Calculations at the PET-OMAD-S level in UPET 0.3.1 were used to locate the pressure at which Pb6SeS5 (C2/m) attains a volume per atom of 25.270 Å³, to within 0.100 Å³. Runs can be carried out only at 0, 2, 4 and 8 GPa, with no intermediate settings.

We began at 0 GPa, which yields 26.181 Å³. With the current value too high, the choice of the next setting follows from the fact that pressure lowers the volume per atom. Accordingly, 4 GPa is calculated next and yields 24.502 Å³.

The linear estimate based on the last two runs is about 2.2 GPa, and the closest setting that can be used, 2 GPa, gives 25.267 Å³. This agrees with the target of 25.270 Å³ within the tolerance, and the search therefore ends here.

Each of the runs mentioned above appears in the table below, which preserves the order of execution.

```
pressure (GPa),volume per atom (Å³)
0,26.181
4,24.502
2,25.267
```